### Finding a target band gap among crystals that contain silicon

Using optB88-vdW in CP2K 2026.2, we calculate the band gap of 10 crystals that contain silicon one by one until one reaches 3.973 eV, within 0.200 eV. The crystal structures were relaxed beforehand with PBE, a different method from the one used for the values here. Before the search begins, the mean atomic mass is already available for every candidate, as shown below.

```
candidate,mean atomic mass (u)
Ti2Pt2SiGe (P-4m2),97.8
Si2Ge7Sn (R3m),68.3
ZrSi2O6 (C222),27.0
ZrTiSi2 (Pmn2_1),48.8
HfSi2O6 (C222),36.7
PdSi (P2_13),67.3
SiGe3O8 (C2/m),31.2
SiGe5N8 (I-4),35.9
TiSi2O6 (C222),22.2
TiTaSi4 (F222),56.9
```

To choose among the candidates, we use what earlier results for crystals that contain silicon show: a higher mean atomic mass mostly comes with a smaller band gap.

First calculated is PdSi, and the result is 0.000 eV. Because this is too low, we try TiSi2O6, which has a lower mean atomic mass (22.2 u), and obtain 4.037 eV. That is within the tolerance of the target, and this crystal is the one we wanted.